### Which pressure gives NaLaSn2O6 (Fm-3m) the wanted minimum direct gap

The minimum direct gap of NaLaSn2O6 (Fm-3m) depends on the pressure. Which pressure gives 2.285 eV, within 0.040 eV? LDA calculations in VASP 6.6.1 are used to find out. Runs are available only at 0, 2.5, 5, 7.5 and 10 GPa.

Starting at 0 GPa gives 1.937 eV. First run: extreme setting, value too low. Remaining settings lie on one side. Run at 2.5 GPa gives 2.124 eV. A straight line through the last two runs reaches the target at about 4.7 GPa. The nearest setting available is 5 GPa. It gives 2.302 eV. This meets the target of 2.285 eV. No further runs.